I searched for the thickness of a film with (110) faces that gave RbNaF2 (P4/mmm) a band gap of 6.323 eV within 0.003 eV, calculating each setting with HSE06@PBE in GPAW 26.7.0. The geometries came from an earlier relaxation with r2SCAN. The calculations could only be run at 5.3, 7.9, 10.6 and 13.2 Å.

The starting point was 7.9 Å, and the run there gave 6.330 eV. Too high, and one point was not enough to know the direction. A second run at 13.2 Å gave 6.453 eV. The step had been in the wrong direction, so I turned around and ran 5.3 Å on the other side. That gave 6.322 eV. With that run inside the tolerance, the search was complete after three runs.

Here are all the runs described above, in the order I ran them:

| thickness (Å) | band gap (eV) |
|---|---|
| 7.9 | 6.330 |
| 13.2 | 6.453 |
| 5.3 | 6.322 |